The aim is to find the share of Mo replaced by Ta at which W3Mo3B2P2 (Amm2) has a formation energy of -0.3514 eV/atom, to within 0.0090 eV/atom. Each trial setting is calculated with PBE using CP2K. Runs are available at 0, 33.3, 66.7 and 100 % and at no other settings.

At 0 %, the starting point, the calculation yields -0.2283 eV/atom. With the first run at a limit of the range and its value too high, the remaining choices all lie on one side. The run at 66.7 % yields -0.3548 eV/atom. That is within the tolerance, and the search stops here, after two runs in total. An interpolation between the runs suggests that the value would be exactly -0.3514 eV/atom at about 64.9 %.